Finding a target effective hole mass among crystals that contain silicon

The task: find, among 14 crystals that contain silicon, a crystal whose effective hole mass equals 0.62 mₑ to within 0.05 mₑ. LDA calculations in CP2K 2026.2 handle one candidate at a time. Before these calculations, PBE relaxes the crystal structures. We start from the band gap of the candidates, which earlier calculations provide and the following table shows.

<table>
<tr><th>candidate</th><th>structure</th><th>band gap (eV)</th></tr>
<tr><td>SiGe3Sn4O16</td><td>Imm2</td><td>0.722</td></tr>
<tr><td>Si11Ge</td><td>Pmm2</td><td>0.559</td></tr>
<tr><td>Si4PbC5</td><td>R3m</td><td>0.413</td></tr>
<tr><td>Ti2Si3C5</td><td>R3m</td><td>0.973</td></tr>
<tr><td>SiGe5N8</td><td>F-43m</td><td>1.762</td></tr>
<tr><td>Mg2SiGeN4</td><td>Pc</td><td>3.234</td></tr>
<tr><td>Si7SnC8</td><td>Cm</td><td>1.692</td></tr>
<tr><td>SiGe5N8</td><td>R-3m</td><td>1.961</td></tr>
<tr><td>Zn2SiGeN4</td><td>Pc</td><td>2.618</td></tr>
<tr><td>Si3SnO8</td><td>C2/m</td><td>2.830</td></tr>
<tr><td>SnSiO4</td><td>Immm</td><td>1.670</td></tr>
<tr><td>Zr3Si5C8</td><td>P3m1</td><td>0.726</td></tr>
<tr><td>TiSiC2</td><td>Cm</td><td>0.916</td></tr>
<tr><td>Mg2SiSnN4</td><td>I-4</td><td>2.190</td></tr>
</table>

To choose candidates, we use a trend from earlier results: among crystals that contain silicon, a larger band gap mostly comes with a larger effective hole mass.

TiSiC2 comes first. Its effective hole mass is 0.84 mₑ.

The value lies above the target, so the next candidate has a smaller band gap: Si4PbC5 at 0.413 eV, giving 0.61 mₑ.

That matches the target 0.62 mₑ within the tolerance, and the search stops at this crystal after two runs.